This search looks for a formation energy of −0.130 eV/atom, within 0.010 eV/atom, among 12 crystals of space group Pmm2 that contain phosphorus. Each candidate is calculated in turn, using PBEsol in the unnamed code. The following table gives the known mean nearest-neighbour distance of the candidates. All values are from earlier calculations.

```
candidate    mean nearest-neighbour distance (Å)
AlIn3SbAsP2                               2.5210
AlTlAsP                                   2.4650
Sr2InPS6                                  2.4013
In3SbAsP                                  2.6185
AlGa3As3P                                 2.4217
Ga6Sb3AsP2                                2.4932
AlGaSbP                                   2.4620
Al2Ga4AsP5                                2.3696
Al2GaInP4                                 2.3820
Al6Sb3AsP2                                2.5052
AlGaPN                                    2.0635
In6Sb3AsP2                                2.6749
```

For crystals of space group Pmm2 that contain phosphorus, earlier results link the two properties. Those with a larger mean nearest-neighbour distance mostly have a higher formation energy. The next candidate is chosen on this basis. Candidate 1 is Al2GaInP4, with a result of −0.433 eV/atom. This is too low. So a crystal with a larger mean nearest-neighbour distance is next: AlIn3SbAsP2, with 2.5210 Å. It gives −0.195 eV/atom. Too low. We pick a candidate with a larger mean nearest-neighbour distance, In3SbAsP (2.6185 Å). The result is −0.136 eV/atom. This is the crystal the search looked for.